The target is an effective hole mass of 1.85 mₑ for Ga2TeSe (P6_3mc), with a tolerance of 0.10 mₑ. The setting varied is the number of layers. Each run uses r2SCAN+D3(BJ) in VASP. Calculations are available only at 1, 2, 3 and 4 layers.

The starting point is 4 layers. There the value is 2.32 mₑ.

The first run used an extreme setting. Its value was too high. Only settings on one side remain. The next run uses 3 layers. It gives 1.78 mₑ. This value is close enough to the target. The search is complete.